Transverse strain of ZnHgSe2 (P3m1) versus strain along [0001] under uniaxial stress: search for a target value

We search for the strain along [0001] under uniaxial stress that brings the transverse strain of ZnHgSe2 (P3m1) to 0.3 %, within 0.1 %, using SevenNet-l3i5 calculations in SevenNet 0.13.0. Runs can be made at -2, -1, +1 and +2 % and at no other settings.

We start at -2 % and obtain 0.6 %.

As the value is too high and a crystal that is stretched in one direction usually shrinks across it, the next run uses +1 %. The result is -0.3 %.

A straight line through the last two runs reaches the target at about -1.0 %. The nearest available setting, -1 %, gives 0.3 %.

This is within tolerance of the target, 0.3 %, and the search ends after three runs.